The question is which biaxial strain in the (001) plane gives Cd5Se4S (R3m) a density of 5.18 g/cm³, to within 0.01 g/cm³. I answered it with rSCAN calculations in VASP 6.6.1. Runs are only available at 0, +1, +2 and +3 %.

A first run at +1 % gives 5.30 g/cm³.
So far the result is too high. Because stretching a crystal usually lowers its density, the setting moves to +3 %, which gives 5.18 g/cm³.
That meets the target of 5.18 g/cm³ within the tolerance, so no further runs are needed.